The task is to find the pressure at which the minimum direct gap of InF3 (R-3c) reaches 6.442 eV, within 0.010 eV. We answer this with HSE06@PBE calculations in GPAW 26.7.0. Structure relaxation was done beforehand, using r2SCAN. Runs can only be done at the following settings: 0, 5, 10 and 15 GPa.

The first setting is 0 GPa, which gives 6.395 eV. The first run used the setting at one end of the range, and its result was too low. That leaves only the settings on one side, so the next run uses 10 GPa, which gives 6.526 eV. A straight line through the last two runs reaches the target at about 3.6 GPa. The nearest setting available is 5 GPa, which gives 6.447 eV. The result lies within the tolerance, which completes the search.